We determine the share of As replaced by P at which InAs (zinc blende) attains a density of 5.545 g/cm³ to within 0.040 g/cm³, using PBEsol in VASP 6.6.1. Only the settings 0, 25, 50, 75 and 100 % are admissible for the calculations.

We start at 75 % and obtain 4.992 g/cm³. This is too low, and one run does not show which direction raises it. A second run at 50 % gives 5.203 g/cm³.

From a straight line through the last two runs, the target lies near 9 %. Running at the nearest setting, 0 %, yields 5.572 g/cm³. This lies within the tolerance, and the search ends after three runs.